Identifying a crystal of specified formation energy among crystals of space group Cmcm

Among 8 crystals of space group Cmcm, one with a formation energy within 0.070 eV/atom of -2.086 eV/atom is sought. Calculations are performed with vdW-DF-C09 in SIESTA for a single candidate at a time.

For each candidate, the mean nearest-neighbour distance is available from earlier calculations. The values are as follows.

| candidate | mean nearest-neighbour distance (Å) |
|---|---|
| WO3 | 1.823 |
| SnS | 2.637 |
| Ag2AuBr3 | 2.711 |
| LaTe3 | 3.192 |
| SrRuO3 | 2.096 |
| ZnS | 2.416 |
| Ag2AuCl3 | 2.592 |
| CdS | 2.648 |

In earlier results for crystals of space group Cmcm, the crystals with a larger mean nearest-neighbour distance mostly also have a higher formation energy. The search makes use of this.

SnS is calculated first. Its formation energy is -0.701 eV/atom.

Since the result is too high, the search moves to a smaller mean nearest-neighbour distance. The candidate WO3, whose mean nearest-neighbour distance is 1.823 Å, gives -2.317 eV/atom.

A linear estimate from the last two results places the target near a mean nearest-neighbour distance of 1.939 Å. The nearest remaining candidate is SrRuO3, with 2.096 Å, which yields -2.124 eV/atom.

Accordingly, this is the crystal sought, and the search is concluded.